# Search over pressure for the wanted density of YS (rock salt)

The question for YS (rock salt) is at which pressure its density reaches 4.992 g/cm³, within 0.005 g/cm³. We are answering it with PBEsol calculations in VASP. For now, the set of settings we can run is limited to 0, 0.5, 1 and 2 GPa.

We started at 0 GPa and got 4.942 g/cm³.
So far the result is too low. Since pressure raises the density, we moved to 0.5 GPa next, and that gave 4.966 g/cm³.
A linear estimate from the last two runs points to about 1.04 GPa. The nearest available setting is 1 GPa, and it gives 4.989 g/cm³.
We are now within the tolerance of the target, so no further runs are needed. In total the search took three runs.

Below is the complete list of runs, kept in the order they were made.

| pressure (GPa) | density (g/cm³) |
|---|---|
| 0 | 4.942 |
| 0.5 | 4.966 |
| 1 | 4.989 |